Using PBE in VASP, runs at several settings of the strain along [110] under uniaxial stress are made until the volume per atom of BaSn2PbO6 (P4/mmm) lies within 0.010 Å³ of 14.162 Å³. Calculations are available only at -3, -2, -1 and 0 %.

A first calculation at 0 % gives 14.372 Å³. It is known that stretching a crystal usually gives it more volume. With the value so far too high, the search moves to -2 %, which yields 14.231 Å³. Drawing a straight line through the last two results gives about -3.0 % for the target. We use -3 %, the nearest available setting, and obtain 14.163 Å³. This meets the target of 14.162 Å³ within the tolerance, and no further runs are needed.